Setting the Young's modulus of YAl3 (Cu3Au type) by adjusting the share of Al replaced by In

The Young's modulus of YAl3 (Cu3Au type) should come to 67.88 GPa, within 3.00 GPa. Runs with PET-MAD-S 1.6 in UPET search for the share of Al replaced by In that gives it. Calculations can be done at 0, 16.7, 66.7, 83.3 and 100 % and at no other settings.

At 83.3 %, the first run gives 80.92 GPa. That is too high, and one run does not show which way to go, so a second run follows at 16.7 %: 126.73 GPa. The last step moved away from the target, so the search turns to 100 %, on the other side. It gives 68.82 GPa. That is close enough to the target of 67.88 GPa, and the search stops after three runs.

For reference, here are all runs described above, in the order they were made:

```
share replaced (%),Young's modulus (GPa)
83.3,80.92
16.7,126.73
100,68.82
```